Screening films that contain nitrogen by band gap

The target is a band gap of 1.5 eV, within 0.1 eV, and the candidates are 13 films that contain nitrogen. Calculations with PBE in the unnamed plane-wave code are run for one of them at a time. From earlier calculations we already know the mean nearest-neighbour distance of every candidate. They are collected here.

| candidate | crystal structure | film | mean nearest-neighbour distance (Å) |
|---|---|---|---|
| AlBPN(11-20) | P3m1 | 6.3 Å | 1.698 |
| Sc3Al2N5(100) | C2/m | 10.4 Å | 2.038 |
| GaAlN2(11-20) | P3m1 | 4.8 Å | 1.853 |
| Nb2InN3(10-10) | – | 8 Å, In at the surface | 2.195 |
| Ta3Mo3N4(110) | P4mm | 4.3 Å | 2.105 |
| ZrTiN2O(010) | Cc | 10.8 Å | 1.969 |
| VRuN(100) | I-4m2 | 8.1 Å | 2.004 |
| TaAlN2O(010) | Cc | 9.2 Å | 1.812 |
| YSc4N5(100) | C2/m | 18.8 Å | 2.174 |
| TiWCN(11-20) | P3m1 | 5.8 Å | 2.044 |
| Sc3In2N5(001) | – | 11 Å, In at the surface | 2.248 |
| ZrN(10-10) | – | 8 Å, Zr at the surface | 2.243 |
| GaInAsN(11-20) | – | 7 Å, As at the surface | 2.175 |

In earlier results for films that contain nitrogen, the mean nearest-neighbour distance and the band gap mostly move in opposite directions: a larger mean nearest-neighbour distance tends to come with a smaller band gap. This informs which candidate we take.

For Sc3Al2N5(100), the first candidate, the band gap is 1.1 eV.

The result falls short of the target. Next comes ZrTiN2O(010), with a smaller mean nearest-neighbour distance of 1.969 Å, and it gives 1.6 eV.

The search is complete after two runs, since this crystal meets the requirement.